To find which of 10 crystals of space group R-3m reaches a minimum direct gap of 5.995 eV within 0.200 eV, candidates are calculated in turn with GLLB-SC in GPAW 26.7.0. Before these calculations, all structures were relaxed with rev-vdW-DF2. The mean atomic mass is already known for each candidate and is listed in the following table.

| candidate | mean atomic mass (u) |
|---|---|
| Bi2TeSe2 | 140.70 |
| Sb2TeSe2 | 105.81 |
| CaCl2 | 36.99 |
| ZnCl2 | 45.43 |
| PbI2 | 153.67 |
| GeI2 | 108.81 |
| PbBr2 | 122.34 |
| CdSnF4 | 51.19 |
| BaSnCl4 | 66.31 |
| Pb3P2O8 | 62.43 |

Among crystals of space group R-3m, a higher mean atomic mass has mostly gone together with a smaller minimum direct gap in earlier results, and the search uses this as a guide.

The first calculation, for PbI2, yields a minimum direct gap of 3.720 eV.

The value is below the target. The next candidate therefore has a lower mean atomic mass: PbBr2, at 122.34 u, gives 4.518 eV.

Joining the last two results with a straight line points to a mean atomic mass of about 64.35 u. Among those still untried, Pb3P2O8 (62.43 u) is nearest, and its result is 5.942 eV.

The result falls within the tolerance, so this crystal is the one sought, found after three runs.